We look for the strain along [010] under uniaxial stress that brings the transverse strain of InCl (Cmcm) to −0.33 % (tolerance 0.07 %), calculating with PBEsol in VASP 6.6.1. The choice is limited to -2.4, -1.2, +1.2 and +2.4 %. Settings in between can't be run.

A first run at −2.4 % comes out at 0.70 %. The value so far is too high. Since a crystal that is stretched in one direction usually shrinks across it, the next setting to try is −1.2 %. It gives 0.33 %. Going by a straight line through the last two results, the target should be near +0.9 %. At +1.2 %, the nearest setting, we get −0.32 %. So the setting is +1.2 %, giving −0.32 % against a target of −0.33 %. In total the search took three runs.